## Selection among crystals of three elements by mean nearest-neighbour distance

This section describes a search among 11 crystals of three elements for one whose mean nearest-neighbour distance equals 1.81 Å, within 0.04 Å. Each candidate is calculated individually with r2SCAN in VASP.

The table below gives the known mean atomic mass of every candidate.

| candidate | mean atomic mass (u) |
|---|---|
| Al4BiP3 (Amm2) | 51.23 |
| SiPbO3 (Amm2) | 56.66 |
| Li2GaPd (F-43m) | 47.51 |
| HfTi3Si4 (Pmc2_1) | 54.30 |
| LiBC (P6_3/mmc) | 9.92 |
| CoCu5S8 (R-3m) | 45.22 |
| AlRu3W2 (P4/mmm) | 116.31 |
| Y3TlP4 (Pm-3m) | 74.37 |
| Ni3PdB2 (Pm) | 50.69 |
| KCuO (I4/mmm) | 39.55 |
| Cd4Sb2Se (P-6m2) | 110.30 |

The selection of candidates is guided by earlier results for crystals of three elements, in which a higher mean atomic mass mostly goes with a larger mean nearest-neighbour distance.

Starting with KCuO, the result obtained is 2.12 Å.

Since the result exceeds the target, the next candidate should have a lower mean atomic mass. LiBC, at 9.92 u, is selected and yields 1.84 Å.

This is the crystal that was sought, and the search concludes here.